The question for HfSeS (P3m1) is this: at which strain along [0001] under uniaxial stress does its density come to 6.92 g/cm³, within 0.01 g/cm³? Calculations with rev-vdW-DF2 in CP2K 2026.2 will tell us. The only settings at which we can run the calculation are -4.5, -3, -1.5 and 0 %.

The first run, at -1.5 %, gives 7.01 g/cm³.

So far the result is too high. Physics tells us that stretching a crystal usually lowers its density, and following that hint we move to 0 %, where the value comes out at 6.92 g/cm³.

This meets the target of 6.92 g/cm³ within the tolerance, which brings the search to an end.